# Locating the strain along [1-100] under uniaxial stress that yields a desired band gap for Li2ZnCdP2 (R3m)

Using GPAW 26.7.0 with HSE06@PBE, we search for the strain along [1-100] under uniaxial stress that brings the band gap of Li2ZnCdP2 (R3m) to 1.57 eV within 0.01 eV. All structures had been relaxed with PBE prior to these calculations. Calculations are available only at -4.5, -3, -1.5 and 0 %.

A first calculation at 0 % returns 1.62 eV. The first run used a setting at one end of the available range and gave a value above the target, so only settings on one side remain. The next run, at −3 %, gives 1.57 eV. The search is complete after two runs, since this value matches the target within the tolerance.